This section finds the strain along [111] under uniaxial stress giving MnS2 (Pa-3) a mean nearest-neighbour distance of 2.2508 Å, within 0.0004 Å, using MACE-MPA-0 calculations in MACE. Calculations are available only at -2.25, -1.5, -0.75 and 0 %.

The first run, at 0 %, gives 2.2564 Å. Value so far: too high. Physically, stretching a crystal usually moves its atoms apart. The search therefore moves to -1.5 %, with the result 2.2507 Å.

This is within the tolerance, and the search ends. Interpolating between the calculated points gives about -1.474 % for exactly 2.2508 Å.